# Search among crystals that contain nitrogen for a given band gap

The 11 crystals that contain nitrogen considered here are calculated one at a time with BLYP in SIESTA, until one gives a band gap of 2.5 eV within 0.1 eV. The crystal structures had previously been relaxed with r2SCAN.

The known mean atomic masses of the candidates are as follows.

| candidate | structure | mean atomic mass (u) |
|---|---|---|
| TiN | P6_3/mmc | 31 |
| YN | rock salt | 51 |
| Sc3Al3GaIn4BN12 | P3 | 38 |
| YSc6InN8 | C2/m | 37 |
| Sc3Al3Ga5BN12 | P31m | 31 |
| Al5GaN6 | P4/mmm | 24 |
| TiNbRuN3 | P3m1 | 47 |
| YIn2N3 | C2/c | 60 |
| In2PN | R3m | 69 |
| K2SrNiN6O12 | Fm-3 | 23 |
| HfTiCN | P4/mmm | 63 |

Earlier results for crystals that contain nitrogen show that those with a higher mean atomic mass mostly have a smaller band gap. This guides the choice of candidate.

For YN, the first candidate, the band gap comes out at 0.3 eV.

With the result below the target, Al5GaN6 follows, having a mean atomic mass of 24 u, which is lower. Its result is 2.6 eV.

As the value meets the target of 2.5 eV within the tolerance, the search ends with this crystal.